# Volume per atom as a criterion for choosing among crystals that contain manganese

Calculations with PBEsol in VASP are made, one candidate after another, to find which of 10 crystals that contain manganese reaches a volume per atom of 15.6 Å³ within 0.3 Å³. Each candidate is listed below with its mean atomic mass, a quantity already known:

```json
[
  {"candidate": "MnCoSn2", "structure": "P2/m", "mean atomic mass (u)": 88},
  {"candidate": "Mn3GaFe3P", "structure": "P-4m2", "mean atomic mass (u)": 54},
  {"candidate": "Mn2FeO3", "structure": "P-3m1", "mean atomic mass (u)": 36},
  {"candidate": "TaMnFe", "structure": "Amm2", "mean atomic mass (u)": 97},
  {"candidate": "Na2Mn2AsP", "structure": "P4mm", "mean atomic mass (u)": 44},
  {"candidate": "MnCo2NiB2", "structure": "Cm", "mean atomic mass (u)": 42},
  {"candidate": "Y2MnCoPb2", "structure": "P-4m2", "mean atomic mass (u)": 118},
  {"candidate": "MnGaAgPt", "structure": "F-43m", "mean atomic mass (u)": 107},
  {"candidate": "SrMnCO2", "structure": "Pmmm", "mean atomic mass (u)": 37},
  {"candidate": "LiMnPd2", "structure": "Heusler", "mean atomic mass (u)": 69}
]
```

Within crystals that contain manganese, earlier calculations show that a larger volume per atom mostly accompanies a higher mean atomic mass. Candidates are chosen with this in mind. The first calculation concerns MnCo2NiB2, and the result is 8.5 Å³. This is too low, so a crystal with a higher mean atomic mass is taken next: TaMnFe, whose mean atomic mass is 97 u. It gives 12.5 Å³. Since the value is too low, Y2MnCoPb2 is calculated next, its mean atomic mass (118 u) being higher. The result is 22.2 Å³. According to a linear estimate, a mean atomic mass of approximately 104 u should meet the target. The nearest of the remaining crystals is MnGaAgPt, whose mean atomic mass is 107 u, and the calculation gives 14.9 Å³. The search ends without a match. From the results so far and the rule that guided the search, the wanted crystal should have a mean atomic mass between 107 u and 118 u. None of the untried candidates falls in that range. The closest result was that of MnGaAgPt, at 14.9 Å³.